## Search over strain along [001] under uniaxial stress for a target volume per atom of AlInSbP (Pmm2)

Goal: a volume per atom of 26.66 Å³ (tolerance 0.01 Å³) for AlInSbP (Pmm2), by adjusting the strain along [001] under uniaxial stress. Method: PBEsol+D3(BJ) in SIESTA. My runs are restricted to a fixed set of settings, namely -1.2, 0, +1.2 and +2.4 %.

Starting point: 0 %, result 26.46 Å³.

The last value was too low. Because stretching a crystal usually gives it more volume, I chose +1.2 % for the next run, and it gave 26.56 Å³.

From a straight line through the last two runs I expected the target near +2.4 %. The run at +2.4 %, the nearest setting, gave 26.66 Å³.

The result lies within the tolerance of the target, so no further runs are needed.